Which of 12 crystals of space group P6_3/mmc has an elastic constant C11 of 1180.58 GPa, within 20.00 GPa? The elastic constant C11 is calculated with PBE in VASP for one candidate at a time. For each candidate the volume per atom is already known from earlier work of this kind and appears in the table that follows.

```
candidate  volume per atom (Å³)
CaGa2P2                    21.4
AlAuSe2                    23.7
LiBeSb                     19.6
TiMoN2                      9.9
NaBeAs                     19.1
NbMoN2                     10.5
Na3Sb                      29.7
ScN                        13.6
ScInO3                     13.2
NaMgAs                     23.2
C                           5.7
CsHgSb                     42.4
```

Since earlier results for crystals of space group P6_3/mmc mostly pair a larger volume per atom with a lower elastic constant C11, the candidates are chosen accordingly.

First, AlAuSe2 is calculated. Its elastic constant C11 comes out as 78.87 GPa.

Since the value is too low, C is chosen next for its smaller volume per atom of 5.7 Å³. It yields 1184.43 GPa.

This crystal meets the target, and the search ends after two runs.